The task was to find, among 12 crystals that contain tantalum, one whose degree of spin polarisation near the Fermi level was 82.9 % within 4.0 %. Candidates were calculated one at a time with PBE in the unnamed plane-wave code. The mean atomic mass was already known for each candidate and is listed below.

```
candidate   structure  mean atomic mass (u)
TaCrMoC3         P3m1                    61
LiErTa       P6_3/mmc                   118
TiTaO4          P-4m2                    49
Ca2TaRuO6        I4/m                    46
TiTaO4           Cmmm                    49
TaVO4            Cmmm                    49
HfTiTaO6         Imm2                    56
TaCo3Rh3W       P-4m2                   106
Ba2TiTaO6      P4/mmm                    60
TaCo3Ir3Mo         Pm                   129
ScTaCo2        P4/mmm                    86
TaCrC2         P4/mmm                    64
```

Among crystals that contain tantalum, earlier results had shown that the degree of spin polarisation near the Fermi level was mostly lower where the mean atomic mass was higher. We used this to pick candidates.

First, TaCrMoC3 was calculated and gave 0.4 %.

To bring the value up, we picked TiTaO4 (P-4m2), with a lower mean atomic mass of 49 u, and obtained 83.7 %.

That matched the target of 82.9 %, so the search stopped after two runs.